Screening crystals of three elements by band gap

Which of 12 crystals of three elements has a band gap of 1.70 eV, within 0.10 eV? We calculate the band gap with PBE in ABINIT, one candidate after another. The table below collects the formation energy of every candidate from earlier calculations.

| candidate | structure | formation energy (eV/atom) |
|---|---|---|
| NaSbO2 | C2/c | −1.439 |
| AlGa5As6 | C222 | −0.373 |
| TiGeO3 | Amm2 | −2.170 |
| ScAuF4 | R-3m | −2.558 |
| Si3GeO8 | Immm | −2.317 |
| HfTa3C4 | P4/mmm | −0.749 |
| WMo2Si6 | C222 | −0.403 |
| CoPdB2 | Pmn2_1 | −0.170 |
| InB2N3 | Cm | −0.591 |
| MgZnF4 | I4_1md | −2.901 |
| YAlO3 | P6_3/mmc | −3.208 |
| Zn4CdS5 | I-4m2 | −0.776 |

The choice follows a trend from earlier results for crystals of three elements: where the formation energy is higher, the band gap is mostly smaller.

We begin with Si3GeO8, which gives 3.65 eV. This is too high, so we turn to a crystal with a higher formation energy: Zn4CdS5, with −0.776 eV/atom, which gives 1.67 eV. The value lies within the tolerance, so this is the crystal in question and no further candidates need checking.